Calculations with HSE06@PBE, done in GPAW, are used to find the biaxial strain in the (001) plane at which the minimum direct gap of Ga2AsP (P-4m2) comes to 1.62 eV, within a tolerance of 0.02 eV. Structural relaxation was done beforehand, with PBEsol. For reference, the available settings are -2, -1, 0, +1 and +2 %, and no others.

At +1 %, the first calculation yields 1.77 eV. That lies too high. To see how the value responds, a second run follows at +2 %, giving 1.61 eV. This lies within the tolerance, so the search ends after two runs. For reference, interpolating the results gives about +1.94 % as the setting for exactly 1.62 eV.